### Fe2Ni (CdI2 type): choosing the biaxial strain in the (0001) plane to reach a given in-plane stress

Calculations with LAMMPS at the EAM level were used to find the biaxial strain in the (0001) plane for which the in-plane stress of Fe2Ni (CdI2 type) lies within 0.600 GPa of −3.058 GPa. I could run the calculations only at the following settings: -2, -1, +1 and +2 %.

At +2 %, the first calculation yielded 5.220 GPa. The last result was too high, and because more stretching needs more tensile stress, the following run used +1 %. It returned 2.854 GPa.

Since the value moved toward the target but fell short, I went further, to −2 %, and obtained −7.192 GPa. From a straight line through the previous two runs, I estimated about −0.8 %. The nearest setting available was −1 %, where the value came out as −3.322 GPa. With this value inside the tolerance, I ended the search, having made four runs.